**Which of the crystals of space group P6_3/mmc meets a set Young's modulus**

The target was a Young's modulus of 60.65 GPa, within 4.00 GPa, among 10 crystals of space group P6_3/mmc. Calculations used SevenNet-0 in SevenNet 0.13.0, one candidate at a time.

The table below records the mean nearest-neighbour distance of each candidate, taken from earlier calculations.

| candidate | mean nearest-neighbour distance (Å) |
|---|---|
| GaInSe3 | 2.62 |
| WMo2N | 2.31 |
| AlAuS2 | 2.37 |
| MnNi2Sb | 2.53 |
| Sc2Zn2O5 | 2.02 |
| AlAuSe2 | 2.48 |
| Ti2Mo2SiC3 | 2.19 |
| AlInS3 | 2.44 |
| GaBiO3 | 2.05 |
| VMo2N | 2.29 |

Among crystals of space group P6_3/mmc, a larger mean nearest-neighbour distance had mostly gone with a lower Young's modulus in earlier results. The search used this as a guide, within crystals of space group P6_3/mmc only.

The first calculation, for MnNi2Sb, returned 14.55 GPa.

The result lay below the target. The next candidate, AlAuS2, had a smaller mean nearest-neighbour distance (2.37 Å) and gave 66.17 GPa.

A linear estimate from the last two results placed the target near a mean nearest-neighbour distance of 2.39 Å. The closest candidate left was AlInS3, at 2.44 Å, which gave 59.94 GPa.

With this result inside the tolerance, the crystal was identified and no further candidates were examined. The search used three runs.